The task is to find the biaxial strain in the (10-10) plane that brings the density of Ag (hcp) to 10.629 g/cm³, within 0.020 g/cm³. Each run is a calculation with PBEsol in VASP. The allowed settings are -1.2, 0, +1.2 and +2.4 %, and no others.

The first run is at 0 %. It gives 10.728 g/cm³.

We have a value that is too high. It is known that stretching a crystal usually lowers its density. That points the search toward +1.2 %. With +1.2 % we obtain 10.617 g/cm³.

The result agrees with the target 10.629 g/cm³ within the tolerance. We stop after two runs.

If we interpolate between the runs, the exact value 10.629 g/cm³ lies at roughly +1.07 %.